Finding the biaxial strain in the (10-10) plane that gives Ga2TeS (R-3m) a chosen in-plane stress

I tried to determine the biaxial strain in the (10-10) plane at which Ga2TeS (R-3m) reaches an in-plane stress of 0.46 GPa, allowing a deviation of 0.10 GPa. All runs were done with PBEsol in VASP. The settings available to me were -1, -0.5, +0.5 and +1 %, and no others.

My first run, at -1 %, gave -0.99 GPa. The value so far was too low. Since more stretching needs more tensile stress, I moved to -0.5 %, which gave -0.51 GPa. I drew a straight line through my last two results, which crosses the target near +0.51 %. The nearest setting available was +0.5 %, giving 0.51 GPa. Because this result is within the tolerance of the target, I did not need any further runs.

Here are all the runs described above, in the order in which I carried them out.

| strain (%) | in-plane stress (GPa) |
|---|---|
| -1 | -0.99 |
| -0.5 | -0.51 |
| 0.5 | 0.51 |